A search of crystals with the rock-salt structure by shear modulus

This section searches 10 crystals with the rock-salt structure for one with a shear modulus of 246 GPa. A deviation of 1 GPa is allowed. Each candidate is calculated separately with r2SCAN in VASP.

Earlier calculations give the volume per atom for every candidate. We collect them in the following table.

```json
[
  {"candidate": "SiSn", "volume per atom (Å³)": 22.152},
  {"candidate": "AlP", "volume per atom (Å³)": 16.024},
  {"candidate": "SiC", "volume per atom (Å³)": 8.182},
  {"candidate": "GeS", "volume per atom (Å³)": 19.606},
  {"candidate": "CaSe", "volume per atom (Å³)": 26.240},
  {"candidate": "GaP", "volume per atom (Å³)": 16.746},
  {"candidate": "InP", "volume per atom (Å³)": 20.731},
  {"candidate": "SrO", "volume per atom (Å³)": 17.268},
  {"candidate": "ZrSi", "volume per atom (Å³)": 19.717},
  {"candidate": "YSb", "volume per atom (Å³)": 29.960}
]
```

Earlier results for crystals with the rock-salt structure show a trend. Those with a larger volume per atom mostly have a lower shear modulus. We use this to guide the choice.

For the first run, I chose GeS. Its calculated shear modulus is 53 GPa. The value lies below the target. A crystal with a smaller volume per atom is therefore next. This is SiC, at 8.182 Å³. The result is 246 GPa. The target of 246 GPa is met within the tolerance. The search over crystals took two runs.